Here I looked for the biaxial strain in the (001) plane that gives NbCrN (P4/nmm) a volume per atom of 11.07 Å³, allowing a deviation of 0.01 Å³. All runs used PBE in the unnamed code. Since the calculations can only be done at -1.5, -1, -0.5 and 0 %, the question really comes down to which of these settings gets closest.

At 0 %, the starting point, the result is 11.23 Å³.

The current result is too high, and stretching a crystal usually gives it more volume. Putting those two together, the next setting to try was -0.5 %. It gave 11.15 Å³.

From the last two runs, a linear estimate gives about -1.00 %. Taking the nearest available setting, -1 %, the result is 11.07 Å³.

This is close enough to the target of 11.07 Å³, and the search ends after three runs.

The table below collects all of these runs, in the sequence in which they were carried out.

```
strain (%)  volume per atom (Å³)
0                          11.23
-0.5                       11.15
-1                         11.07
```